Out of 13 antimony-doped crystals, one with a substitution energy of 5.639 eV is wanted, within 0.200 eV. The substitution energy of each candidate is calculated separately, with PET-OMat-S in UPET.

From earlier calculations, the change in volume per atom is already known for each candidate. The values are as follows.

| candidate | crystal structure | defect | change in volume (%) |
|---|---|---|---|
| CaMgF4 | Cmmm | Sb-doped, cell of 24 atoms | 6.04 |
| Zn6TeSeS4 | P3m1 | Sb-doped, cell of 48 atoms | −0.35 |
| ZnS | P6_3mc | Sb-doped, cell of 48 atoms | 1.82 |
| In2Ge2O7 | C2/m | Sb-doped, cell of 33 atoms | 2.34 |
| Ir4SiGe3 | R3 | Sb-doped, cell of 32 atoms | 2.41 |
| VWN2 | Pmm2 | Sb-doped, cell of 32 atoms | 2.53 |
| Cd3Hg2Te3Se2 | R3m | Sb-doped, cell of 30 atoms | −0.23 |
| Sr4As2O | I4/mmm | Sb-doped, cell of 35 atoms | 1.40 |
| BeCdSn2P4 | I-4 | Sb-doped, cell of 32 atoms | 0.22 |
| PtBi | NiAs type | Sb-doped, cell of 32 atoms | −0.60 |
| Rb2TiCl6 | Fm-3m | Sb-doped, cell of 36 atoms | 2.09 |
| CuBi | NiAs type | Sb-doped, cell of 32 atoms | −0.57 |
| Pt4SiGe | C2/m | Sb-doped, cell of 24 atoms | 3.39 |

Earlier results for antimony-doped crystals show that those with a larger change in volume per atom mostly have a higher substitution energy. This guides the choice of candidates.

A first calculation for Sb-doped In2Ge2O7 gives a substitution energy of 1.830 eV.

That is too low. A candidate with a larger change in volume per atom is needed, so Sb-doped CaMgF4 (6.04 %) comes next and gives 5.724 eV.

The result lies within the tolerance, which makes this the crystal the search set out to find.